Finding the pressure that gives Al2InP3 (P3m1) the wanted band gap

Our question is this: which pressure brings the band gap of Al2InP3 (P3m1) to 1.19 eV, to within 0.01 eV? To find out, we run calculations with PBE+D3(BJ) in GPAW. Only the settings 0, 2, 4, 6 and 8 GPa can be used for the runs, so we have to pick from this list.

The first run, at 6 GPa, gives 1.04 eV. Too low. To see which way the value moves, we need a second run, this time at 4 GPa. It gives 1.11 eV.

Following a straight line through the last two runs, the target should be at about 1.7 GPa. So we try 2 GPa, the nearest available setting, and get 1.18 eV. This result is within the tolerance, and we are done after three runs.